Searching over the biaxial strain in the (110) plane to reach a target minimum direct gap for PbTe (rock salt)

The task was to find the biaxial strain in the (110) plane that brought the minimum direct gap of PbTe (rock salt) to 1.575 eV, within 0.005 eV. Each run was a PBE0@PBE calculation done in GPAW 26.7.0. We did not relax the structures in this step. They had already been relaxed with PBE. We could only run calculations at -1.5, -1, -0.5 and 0 %, so we limited the search to these settings.

At 0 %, the first calculation gave 1.667 eV. We had started at one end of the range, and the result there was already too high. Because no setting lay further out on that side, the search could only continue in the other direction. The next run used -0.5 % and returned 1.644 eV.

We had moved the right way but not far enough. The next run, further on at -1 %, gave 1.613 eV. We drew a straight line through the last two results. It crossed the target at about -1.61 %, so we ran the nearest available setting, -1.5 %, and got 1.575 eV. This was within the tolerance, so the search stopped here.